Finding the pressure at which Cu2O (Pn-3m) reaches a target mean nearest-neighbour distance

At which pressure does the mean nearest-neighbour distance of Cu2O (Pn-3m) reach 1.8284 Å, within 0.0020 Å? Runs with PET-OMat-S+D3(BJ) in UPET 0.3.1 answer this. Runs are restricted to 0, 2.5, 5 and 7.5 GPa, and the search is confined to these settings.

The first run, at 5 GPa, gives 1.8117 Å. It is known that pressure usually brings the atoms closer together. Because the current value is too low, the next run used 2.5 GPa and obtained 1.8218 Å. A linear estimate puts the target at roughly 0.9 GPa, so the next run is at 0 GPa, the closest setting. It gives 1.8337 Å. No setting reaches the target. The neighbouring settings 0 GPa and 2.5 GPa bracket 1.8284 Å, but neither result is within the tolerance. The closer one is 0 GPa, at 1.8337 Å, and a straight line between the two results would reach the target at about 1.1 GPa.